Goal: a density of 6.8 g/cm³ (within 0.1 g/cm³) for In8Te6SeS (Cmm2), reached by changing the pressure. Calculations were done with PBE in VASP 6.6.1. The possible settings were 0, 1.5, 3 and 4.5 GPa, and runs were restricted to these.

At 3 GPa, the first calculation gave 6.5 g/cm³. Because pressure raises the density and the last result was too low, the next setting followed directly: 4.5 GPa. Its run gave 6.8 g/cm³. This was close enough to 6.8 g/cm³, which ended the search after two runs.